# Exercise: a search through crystals that contain aluminium for a chosen longitudinal speed of sound

Using GFN1-xTB in tblite 0.8.0, we look for a crystal with a longitudinal speed of sound of 5.065 km/s, within 0.070 km/s, among 10 crystals that contain aluminium. The candidates are calculated one by one. The following table gives the known mean atomic mass for each candidate.

| candidate | mean atomic mass (u) |
|---|---|
| AlGaInP3 (P3m1) | 51 |
| Al2Ga4SbAs2P3 (Cm) | 58 |
| AlP (R-3m) | 29 |
| ScAlGa2In4N8 (C2) | 49 |
| Al3Ga2InAs5P (Cm) | 62 |
| AlGa6As5N2 (Cm) | 61 |
| Al6SbAs3P2 (P31m) | 48 |
| Al4GaAs5 (Cm) | 55 |
| GaAlP2 (R3m) | 40 |
| Al2In3P5 (I-4m2) | 55 |

Earlier results tell us something useful here: among crystals that contain aluminium, the longitudinal speed of sound is mostly lower when the mean atomic mass is higher. The choice of candidates follows this trend.

First we calculate Al6SbAs3P2 and obtain 5.521 km/s. Since we are above the target, we move to a higher mean atomic mass and try Al2In3P5, with a mean atomic mass of 55 u. This gives 5.334 km/s. The value is too high, so we choose Al2Ga4SbAs2P3, which has a higher mean atomic mass of 58 u. The calculation gives 5.076 km/s. That is close enough to the target of 5.065 km/s, so the search ends with this crystal after three runs.